Selection of a crystal with a given effective hole mass from crystals of space group Pm that contain oxygen

It is to be determined which of 9 crystals of space group Pm that contain oxygen reaches an effective hole mass of 1.569 mₑ, with a tolerance of 0.040 mₑ. The calculations are run one candidate at a time in VASP 6.6.1, with mBJ. The crystal structures had been relaxed with PBEsol before these calculations.

From earlier calculations, the following values of minimum direct gap are available for the candidates:

```json
[
  {"candidate": "Ag2H2SeO", "minimum direct gap (eV)": 1.0},
  {"candidate": "Al3BiO6", "minimum direct gap (eV)": 1.7},
  {"candidate": "MgCdSn2O4", "minimum direct gap (eV)": 1.8},
  {"candidate": "WPbO5", "minimum direct gap (eV)": 2.2},
  {"candidate": "Ag2TeH2O", "minimum direct gap (eV)": 0.9},
  {"candidate": "TiCdH2O4", "minimum direct gap (eV)": 3.6},
  {"candidate": "Si2GeSnO8", "minimum direct gap (eV)": 4.0},
  {"candidate": "MgZn2CdO4", "minimum direct gap (eV)": 2.5},
  {"candidate": "CdSiH2O4", "minimum direct gap (eV)": 4.5}
]
```

Among crystals of space group Pm that contain oxygen, a larger minimum direct gap has mostly been found together with a larger effective hole mass in earlier results. The choice of the next candidate was guided by this.

A first calculation for Ag2H2SeO yields 0.684 mₑ.

Too low a value is found, so the search moves to a larger minimum direct gap. For TiCdH2O4, with 3.6 eV, 1.348 mₑ is obtained.

The linear estimate from the last two results is a minimum direct gap of about 4.5 eV. The remaining candidate nearest to that is CdSiH2O4, at 4.5 eV, and it gave 1.553 mₑ.

Since the result lies within the tolerance of the target, the search among the crystals is ended here, after three runs.